We calculate the mean nearest-neighbour distance of 10 crystals of four elements with PBEsol in SIESTA, one candidate at a time, until one comes within 0.030 Å of 2.380 Å. The table below lists the mean atomic mass of each candidate, which is already known.

```
candidate            mean atomic mass (u)
Cs2AgBiBr6 (P4/mmm)                 106.2
Li5MoAs2N (P4/mmm)                   32.7
In4Te2SeS (I-4m2)                   103.2
ZnAlAsS (R3m)                        49.8
NiRu5Si3Ge3 (Imm2)                   72.2
AlInSbAs (Ima2)                      84.6
K2NaNb3Se9 (P3m1)                    72.7
SrLaInO4 (I4mm)                      57.9
MgSnPbS3 (P3m1)                      74.4
InCd2CuS4 (I-42m)                    66.4
```

Among crystals of four elements, a higher mean atomic mass has mostly gone with a larger mean nearest-neighbour distance in earlier results, and the search uses this to choose candidates. To begin, we calculate AlInSbAs and obtain 2.585 Å. Too high, so we pick a candidate with a lower mean atomic mass. InCd2CuS4 has 66.4 u and gives 2.382 Å. This is the crystal we were looking for, and the search ends here.